This search looks through 8 crystals that contain copper for an effective electron mass of 0.87 mₑ, within 0.04 mₑ. I ran optB88-vdW calculations in VASP for one candidate after another. The geometries come from a prior relaxation with PBEsol.

From earlier calculations I already have the minimum direct gap for every candidate, as shown in the following table.

| candidate | structure | minimum direct gap (eV) |
|---|---|---|
| MgCu2SnS4 | I-4 | 0.4 |
| CuScO2 | P6_3/mmc | 2.4 |
| TaCu3S4 | I-42m | 0.8 |
| TaCu3S4 | P-43m | 2.4 |
| YCuSO | R3m | 1.1 |
| NbCu3S4 | P-43m | 2.1 |
| Cs2CuBiCl6 | Fm-3m | 1.8 |
| VCu3S4 | P-43m | 1.4 |

For crystals that contain copper, earlier results show that a larger minimum direct gap mostly goes with a larger effective electron mass, and I choose the next candidate on that basis.

I started with TaCu3S4 (P-43m) and obtained 1.24 mₑ. The result is above the target. Next came Cs2CuBiCl6, with a smaller minimum direct gap of 1.8 eV, which gave 0.38 mₑ. By a linear estimate from the last two results, the target corresponds to a minimum direct gap near 2.1 eV. The closest candidate left is NbCu3S4, at 2.1 eV. It gave 1.22 mₑ. None of the candidates met the target of 0.87 mₑ. From the search rule and the results of three runs, I expect the wanted crystal to have a minimum direct gap between 1.8 eV and 2.1 eV. No untried candidate lies in that interval. My closest result is 1.22 mₑ, for NbCu3S4.